### Picking out one of the boron-doped crystals that contain nitrogen by its change in volume per atom

Goal: find, among 9 boron-doped crystals that contain nitrogen, a crystal with a change in volume per atom of 1.39 %, within 0.05 %. We run GFN1-xTB in tblite 0.8.0 on one candidate at a time. The table below collects the distance to the site's neighbours of the candidates, as found in earlier calculations.

| candidate | crystal structure | defect | mean distance to neighbours (Å) |
|---|---|---|---|
| Ti4C3N | R-3m | B-doped, cell of 32 atoms | 2.1649 |
| Ti8CN3 | P-4m2 | B-doped, cell of 24 atoms | 2.1709 |
| V2CN | P4/mmm | B-doped, cell of 32 atoms | 2.0786 |
| Ti4CN3 | P4/mmm | B-doped, cell of 32 atoms | 2.1419 |
| Ti2CN | P4/mmm | B-doped, cell of 32 atoms | 2.1503 |
| Ti6CN5 | C2/m | B-doped, cell of 24 atoms | 2.1435 |
| V3CN2 | P-3m1 | B-doped, cell of 24 atoms | 2.0945 |
| Ti2N | I4_1/amd | B-doped, cell of 30 atoms | 2.1661 |
| TiN | rock salt | B-doped, cell of 32 atoms | 2.1241 |

Looking at earlier results for boron-doped crystals that contain nitrogen, we see that a larger distance to the site's neighbours usually comes with a larger change in volume per atom. That tells us where to look. Starting with B-doped Ti4C3N, the result is 1.05 %. This is too low. A crystal with a larger distance to the site's neighbours is next. This is B-doped Ti8CN3, with a distance to the site's neighbours of 2.1709 Å. It gives 1.42 %. This one meets the target of 1.39 % within the tolerance, which makes it the crystal we were after.